The task is to find the biaxial strain in the (001) plane at which NiAg2Sn (P4/nmm) has a density of states near the Fermi level of 0.526 states/eV per atom, within 0.004 states/eV per atom. Calculations with PBEsol in GPAW provide the answer. You can run the calculation only at -4.5, -3, -1.5 and 0 %.

A first calculation at 0 % gives 0.441 states/eV per atom.
Since the first run sits at an end of the available range and falls short of the target, the search continues on the one side that is left. The next run uses -3 % and gives 0.514 states/eV per atom.
The direction is right and the step too small. A run at -4.5 %, further on, gives 0.524 states/eV per atom.
That meets the target within the tolerance. The search ends here, after three runs.

All runs from the steps above appear in the next table, in the order in which they were made.

| strain (%) | DOS within 0.2 eV of the Fermi level (states/eV per atom) |
|---|---|
| 0 | 0.441 |
| -3 | 0.514 |
| -4.5 | 0.524 |